To find the share of Ga replaced by In that gives AlGa3P4 (Amm2) a lattice parameter c of 11.3730 Å (within 0.0300 Å), I ran UPET with PET-OMAD-S at several settings. The calculations can only be done at 0, 33.3, 66.7 and 100 %, so those are the values to pick from.

First I tried 0 %. The result was 10.8895 Å.

My first run was at an end of the range. The value came out too low. That leaves settings on one side only, so I moved to 66.7 %. It gives 11.3798 Å.

This lies within the tolerance of the target. The search took two runs.